We want to find the share of C replaced by B that brings the lattice parameter a of TiTa2NbC4 (Cmmm) to 6.300 Å, give or take 0.003 Å, using MACE-MPA-0 in MACE 0.3.16. Runs can be done at 0, 6.25, 12.5 and 25 %, but not at any setting in between or beyond.

A first calculation at 12.5 % yields 6.325 Å. That is too high, and one run does not show which way to go, so a second run is made at 6.25 %. It gives 6.309 Å. From a straight line through the two latest results, the target should be reached at about 2.7 %. Running at 0 %, the nearest option, gives 6.293 Å. We stop here without a hit. The results for 0 % and 6.25 % bracket 6.300 Å, and no setting lies between these two. Neither is within the tolerance. The closer one is 0 %, giving 6.293 Å, and a straight-line estimate puts the target at about 2.7 %.